Using rigid-ion Morse in LAMMPS, I searched for the biaxial strain in the (111) plane that brings the in-plane stress of MgO (rock salt) to -3.792 GPa, within 0.800 GPa. The settings are limited to -2.4, -1.2, +1.2 and +2.4 %, so any run has to use one of them.

The first run, at -2.4 %, gave -9.143 GPa. At this point the result was too low. It is known that more stretching needs more tensile stress, and that told me which side to search on. The next setting was -1.2 %, with a result of -4.344 GPa. Since this lies within the tolerance, no further runs were needed. The search took two runs in total.